Matching a target effective electron mass within a set of crystals that contain gallium

Which of 11 crystals that contain gallium has an effective electron mass of 0.157 mₑ, to within 0.020 mₑ? To answer this, candidates are calculated one after another with PBEsol in Quantum ESPRESSO.

The band gap of each candidate is known from earlier calculations and is listed below.

\begin{tabular}{lrr}
\hline
candidate & structure & band gap (eV) \\
\hline
MgZn2Ga2O6 & R3m & 1.229 \\
YGaN2 & I4\_1/amd & 1.557 \\
ZrGa2PbO6 & R32 & 1.839 \\
Al6GaSb7 & I-4m2 & 0.914 \\
AlGaB2N4 & P1 & 3.095 \\
ScAl4Ga2InP8 & Pm & 1.021 \\
Ga3BP4 & P-43m & 1.118 \\
Sr2GaSbO6 & Fm-3m & 1.069 \\
Sc2AlGa3N6 & P31m & 2.457 \\
Al4GaAs3N2 & I-4m2 & 0.931 \\
Ga8As5P3 & Amm2 & 0.879 \\
\hline
\end{tabular}

Earlier results for crystals that contain gallium show that those with a larger band gap mostly have a larger effective electron mass. This guides the choice of candidates. ZrGa2PbO6 is calculated first. Its effective electron mass is 0.731 mₑ. The value is above the target. A smaller band gap is therefore sought, and Ga8As5P3 (0.879 eV) is calculated next, giving 0.056 mₑ. A linear estimate from the last two results places the target near a band gap of 1.023 eV. The nearest remaining candidate is ScAl4Ga2InP8, with 1.021 eV, which yields 0.599 mₑ. A linear estimate from the two latest results gives a band gap of approximately 0.905 eV. Of the candidates not yet calculated, Al6GaSb7 lies nearest at 0.914 eV, and it yields 0.132 mₑ. This is too low, so a crystal with a larger band gap is taken next. The choice is Al4GaAs3N2, with a band gap of 0.931 eV, and it gives 0.151 mₑ. Accordingly, this is the crystal sought, and the search is concluded.